Tuning the lattice parameter b of Zn4TeSe3 (Amm2) by share of Se replaced by S

This section determines the share of Se replaced by S for which Zn4TeSe3 (Amm2) has a lattice parameter b of 8.0204 Å, with a tolerance of 0.0100 Å. The calculations were done with LAMMPS at the Stillinger-Weber level. Calculations are available only at the following settings: 0, 33.3, 66.7 and 100 %.

Run 1 at 33.3 % gives 8.1088 Å. As the value is too high and one run gives no direction, a second calculation is performed at 0 %, with the result 8.1935 Å. A straight line through the last two points meets the target at about 68 %, so the next run is at 66.7 %, the nearest available setting. It gives 8.0269 Å. The result is within the tolerance, so no further runs are needed. Total: three runs.